# Search of crystals that contain thallium for a wanted volume per atom

Among 10 crystals that contain thallium, one with a volume per atom of 17.5 Å³, within 0.5 Å³, was to be found. Candidates were calculated one at a time with PBEsol in SIESTA 5.4.2.

Known values of the mean atomic mass for all candidates are listed below.

| candidate | mean atomic mass (u) |
|---|---|
| Tl3AsSe3 (R3m) | 132.14 |
| InTlS2 (R-3m) | 95.83 |
| MgHfTlAg (F-43m) | 128.76 |
| TlNi2S2 (I4/mmm) | 77.18 |
| CsTlF3 (Fm-3m) | 78.86 |
| TlAuGe (P6_3mc) | 157.99 |
| InTl2Bi3 (P-3m1) | 191.75 |
| TlGeN2 (P6_3/mmc) | 76.26 |
| AlTlHgTe4 (I-4) | 134.62 |
| TlSbPBr (R3m) | 109.25 |

The candidates were chosen with the help of earlier results for crystals that contain thallium, in which a higher mean atomic mass mostly goes together with a larger volume per atom.

First, Tl3AsSe3 was calculated, with a result of 28.7 Å³. To bring the result down, TlNi2S2 was taken next, as its mean atomic mass of 77.18 u is lower. It gave 17.5 Å³. This lies within the tolerance, and the search was stopped after two runs, with this crystal as the result.